### Finding the pressure that gives Fe2Ni5Ir (I4/mmm) the wanted density

At which pressure does the density of Fe2Ni5Ir (I4/mmm) reach 11.67 g/cm³, within 0.05 g/cm³? To answer this, we ran SevenNet-0 calculations in SevenNet 0.13.0. Runs exist for 0, 4, 8 and 16 GPa and for no other settings.

A first calculation at 0 GPa comes out at 10.76 g/cm³. The value so far is too low. Since pressure raises the density, the next setting to try is 4 GPa, which gives 11.01 g/cm³. From the last two runs, a linear estimate gives roughly 14.6 GPa. The next run is at 16 GPa, the nearest available, and gives 11.70 g/cm³. That counts as a match for the target, and the search ends here after three runs.